How the thickness of a film with (111) faces sets the ionisation energy of Li2Te (antifluorite)

The aim here is to find the thickness of a film with (111) faces at which Li2Te (antifluorite) has an ionisation energy of 4.54 eV, to within 0.01 eV, using PBEsol in ABINIT. Runs can be carried out at 3.7, 7.4, 11.2 and 14.9 Å but not in between or beyond these settings.

We start at 3.7 Å, which gives 4.76 eV.
Next came 11.2 Å, which gave 4.54 eV. It was chosen because the first run, made at the outermost setting, had produced a value that was too high, leaving only the settings on one side.
That is within the tolerance, so the search stops here.